**Finding, among crystals that contain cadmium, a crystal that meets a required band gap**

This section follows a search among 16 crystals that contain cadmium for a band gap of 2.87 eV, within 0.10 eV, in which the candidates are calculated one at a time with r2SCAN in VASP. The formation energy of each candidate is already known from earlier calculations and is listed in the following table.

| candidate | formation energy (eV/atom) |
|---|---|
| CdBr2 (fluorite) | -0.87 |
| MnCdS2 (Cm) | -0.95 |
| CdF2 (P3_121) | -2.30 |
| CdAs2 (I4_122) | -0.15 |
| CsLuCdSe3 (Cmcm) | -1.55 |
| HfCd4SiO8 (P2/m) | -2.10 |
| MgCd3Cu2O6 (P31m) | -1.17 |
| MgAl3InCdS8 (R3m) | -1.17 |
| Zn2CdCuO4 (P3m1) | -1.20 |
| CdSnTe2 (R3m) | -0.26 |
| Zn2Cd2TeSeS2 (Amm2) | -0.73 |
| Zn3Cd2Se2S3 (R3m) | -0.84 |
| Cd4SnTe5 (R-3m) | -0.38 |
| MgCdSn2O4 (Pm) | -1.62 |
| CdHgTeSe (R3m) | -0.43 |
| Mg14CdSb (P-6m2) | -0.05 |

Earlier results for crystals that contain cadmium show that those with a higher formation energy mostly have a smaller band gap. This guides the choice among the candidates. We begin with Zn3Cd2Se2S3, for which the calculation gives 1.75 eV. Being too low, this points towards a lower formation energy. The candidate CsLuCdSe3, with a formation energy of -1.55 eV/atom, gives 2.67 eV. On a linear estimate from the last two results, the target corresponds to a formation energy of roughly -1.70 eV/atom. The closest remaining candidate is MgCdSn2O4, at -1.62 eV/atom, which yields 0.83 eV. The result for MgCdSn2O4 departs from the target, against the rule of thumb, which makes clear that the formation energy is not all that counts. The search proceeds nonetheless. To raise the result, a crystal with a lower formation energy is chosen, namely CdF2 at -2.30 eV/atom, and it yields 2.83 eV. The value lies within the tolerance, so this is the crystal the search was meant to find.